Calculations with bond-order in LAMMPS 22 Jul 2025 are used to find the pressure at which the lattice parameter a of ZnCdTe2 (P-4m2) equals 4.320 Å to within 0.007 Å. Only the settings 0, 1.5, 3 and 4.5 GPa were available for the runs.

First, 3 GPa is tried, giving 4.360 Å. It is known that pressure usually shortens the lattice parameters. With the present value too high, the next run therefore uses 4.5 GPa, which yields 4.320 Å. With this value inside the tolerance, the search is complete after two runs.